Screening crystals that contain cadmium for a given maximum atomic spin moment

Question: which of 12 crystals that contain cadmium reaches a maximum atomic spin moment of 3.0 μB, within 0.1 μB? I compute candidates one by one using PBE in VASP.

Earlier calculations give the mean nearest-neighbour distance of each candidate:

```
candidate,mean nearest-neighbour distance (Å)
Mn3ZnCd2Te6 (P312),2.93
MnCdTeSe (I-4m2),2.66
AlCdCoRu (P4mm),2.58
CdCoO2 (R3m),2.02
CdCo2O3 (I-4m2),2.01
Mg2Zn2CdCuO6 (Cm),2.00
Mn2Cd2N (Cmmm),2.23
EuCdTeS (R3m),2.91
Cd2FeAgTe4 (Cm),2.70
Cr2CdSe4 (spinel),2.57
CdCuW2O8 (P2),1.90
Mg2CdCu3O6 (P3m1),2.15
```

I rely on a trend from earlier results for crystals that contain cadmium: those whose mean nearest-neighbour distance is larger mostly have a maximum atomic spin moment that is larger. My first run is for Cd2FeAgTe4. The maximum atomic spin moment is 3.2 μB. Above the target, so the next candidate should have a smaller mean nearest-neighbour distance. MnCdTeSe, at 2.66 Å, gives 4.3 μB. Contrary to the rule of thumb, the result for MnCdTeSe drifted away from the target. The mean nearest-neighbour distance is not the only factor. To bring the value down, Cr2CdSe4 is chosen for its smaller mean nearest-neighbour distance of 2.57 Å. It yields 3.0 μB. The result is close enough to 3.0 μB. I take this crystal as the answer.